I looked for a crystal among 14 crystals of space group I-42d with a maximum zone-centre phonon frequency without LO shift of 447.44 cm⁻¹ within 10.00 cm⁻¹, calculating one candidate at a time with HSE06 in the unnamed code.

For each candidate, the volume per atom is known from previous calculations:

| candidate | volume per atom (Å³) |
|---|---|
| MgHgTe2 | 34.5 |
| LiGaS2 | 20.0 |
| ZnGeAs2 | 22.8 |
| SnSe2 | 33.5 |
| CuBiS2 | 24.7 |
| AlAgTe2 | 30.8 |
| AlAuTe2 | 30.0 |
| GeS2 | 24.7 |
| AlCuTe2 | 27.7 |
| SiO2 | 15.4 |
| AgInTe2 | 34.2 |
| AlAuS2 | 20.9 |
| CuBSe2 | 17.0 |
| Ga2SiS | 21.7 |

Earlier results for crystals of space group I-42d point to a rule that holds for most of them: a larger volume per atom goes with a lower maximum zone-centre phonon frequency without LO shift. The candidates were picked on that basis.

For GeS2, the first candidate, the result is 410.89 cm⁻¹.

Below the target. Ga2SiS has a smaller volume per atom, 21.7 Å³, and gives 413.65 cm⁻¹.

Too low. I moved to a smaller volume per atom with AlAuS2 (20.9 Å³), which gives 445.70 cm⁻¹.

So this crystal is the one that was wanted, and no further candidates need to be checked.